The task is to find the strain along [010] under uniaxial stress at which the minimum direct gap of SiGe2SnO8 (Cmmm) reaches 1.83 eV, to within 0.01 eV. Calculations with PBEsol in VASP are used to answer it. Only the settings -1.6, -0.8, 0, +0.8 and +1.6 % are available for calculation.

We began at +0.8 %, which gives 1.72 eV. The value is below the target. With only one point the direction is unknown, so we tried −0.8 %, which gives 1.79 eV. The last two runs, joined by a straight line, point to about −1.71 %. The run at −1.6 %, the nearest available, gives 1.83 eV. That is within tolerance. The required setting is −1.6 %, giving 1.83 eV against a target of 1.83 eV, found in three runs.